**Determining the share of Al replaced by Ga needed for a given mean nearest-neighbour distance of AlH3 (Fd-3m)**

In this example we ask at which share of Al replaced by Ga the mean nearest-neighbour distance of AlH3 (Fd-3m) reaches 1.7314 Å, within 0.0010 Å. We answer the question with calculations using PBE in VASP. In the present case, a calculation can be run at 0, 25, 50 and 75 % only.

At 75 %, the calculated value is 1.7456 Å. Since the first run sat at the edge of the available settings and its value was too high, the remaining settings all lie on one side. Of these, 50 % is tried next and gives 1.7378 Å. Assuming a straight line through the two most recent points, we expect the target at about 29 %. The run at 25 %, the nearest available setting, gives 1.7307 Å. This is within the tolerance of the target, so the search ends here after three runs.